Calculations with PBEsol in GPAW, one candidate at a time, are to find which of 15 crystals of two elements has a maximum zone-centre phonon frequency without LO shift of 170 cm⁻¹ within 30 cm⁻¹. The table below lists the mean nearest-neighbour distance of every candidate, taken from earlier calculations.

```
candidate,mean nearest-neighbour distance (Å)
Ru3Ge (Cu3Au type),2.6801
ZrN (rock salt),2.2720
SiGe7 (P3m1),2.4407
ZrCd2 (cubic Laves),2.9429
Y2O3 (P-3m1),2.2530
Li3As (Fm-3m),2.6484
AlB2 (P6/mmm),1.9490
Si3Ge (P3m1),2.3706
LiRh (WC type),2.6381
SrLi2 (cubic Laves),3.4063
SiPb3 (P-4m2),2.7781
TiB2 (P6/mmm),1.9493
CaCd2 (I4/mmm),3.0690
ScS (rock salt),2.5733
CoSe (NiAs type),2.4182
```

Since earlier results for crystals of two elements mostly pair a larger mean nearest-neighbour distance with a lower maximum zone-centre phonon frequency without LO shift, the search is steered accordingly.

Starting with ZrCd2, the result is 252 cm⁻¹.

Since the result lies above the target, the next candidate should have a larger mean nearest-neighbour distance. The choice is CaCd2 (3.0690 Å), giving 165 cm⁻¹.

With this value inside the tolerance, the search is complete after two runs.